Setting the volume per atom of SrHf2PbO6 (Amm2) through the choice of strain along [010] under uniaxial stress

At which strain along [010] under uniaxial stress does the volume per atom of SrHf2PbO6 (Amm2) come to 13.586 Å³, within 0.010 Å³? This is determined with PBEsol in Quantum ESPRESSO. Runs exist for -2.4, -1.6, -0.8 and 0 % and for no other setting.

We start at -0.8 %, which gives 13.713 Å³. The current value is too high, and stretching a crystal usually gives it more volume. Accordingly, -1.6 % is tried next and yields 13.649 Å³. A linear estimate from the last two runs puts the target at about -2.39 %. The nearest setting available is -2.4 %, which gives 13.587 Å³. The target of 13.586 Å³ is thus met within tolerance, after three runs.